### Finding the biaxial strain in the (001) plane that gives WSiGe2O8 (Immm) a target density

We looked for the biaxial strain in the (001) plane that brings the density of WSiGe2O8 (Immm) to 6.61 g/cm³ (tolerance 0.03 g/cm³), calculating with PBE in VASP 6.6.1. Only -2.4, -1.2, 0, +1.2 and +2.4 % can be used as settings for the runs.

Starting at 0 %, we obtain 6.76 g/cm³. Stretching a crystal usually lowers its density, as is well established. With the value too high, the search moves to +1.2 % and obtains 6.62 g/cm³. That falls within the tolerance, which ends the search after two runs.